**Tuning the density of MgHgS2 (P-4m2) by biaxial strain in the (001) plane**

To establish the biaxial strain in the (001) plane at which the density of MgHgS2 (P-4m2) equaled 5.020 g/cm³ to within 0.009 g/cm³, a series of PET-MAD-S 1.6 calculations was run in UPET 0.3.1. Only the settings -3.6, -2.4, -1.2 and 0 % were available for the calculations.

We started at 0 % and obtained 4.931 g/cm³.

Because stretching a crystal usually lowers its density and the last result was too low, the search proceeded to -1.2 %. This run gave 4.959 g/cm³.

Drawing a straight line through the last two points gave an estimate of about -3.8 %. The nearest available setting was -3.6 %, which gave 5.035 g/cm³.

Because the target lay between the results at -3.6 % and -1.2 %, the search continued at -2.4 %, which gave 4.992 g/cm³.

The search ended without a match. The neighbouring settings -3.6 % and -2.4 % bracketed the target of 5.020 g/cm³, yet both results were outside the tolerance. -3.6 % came closest, at 5.035 g/cm³, and a straight line between the two results reached the target at roughly -3.2 %.